**Finding the strain along [001] under uniaxial stress that gives B3AsO6 (C2) a target density**

For B3AsO6 (C2), I need the strain along [001] under uniaxial stress that brings the density to 3.000 g/cm³, within 0.005 g/cm³. The runs use PBEsol in GPAW 26.7.0. I have no settings other than 0, +1, +2 and +3 % to work with.

I begin with 0 % and get 3.092 g/cm³. Current result: too high. Because stretching a crystal usually lowers its density, the next setting is +2 %. It gives 3.032 g/cm³. The last two points, joined by a straight line, put the target near +3.1 %. Closest available: +3 %. It gives 3.002 g/cm³. That is within the tolerance, so I stop here.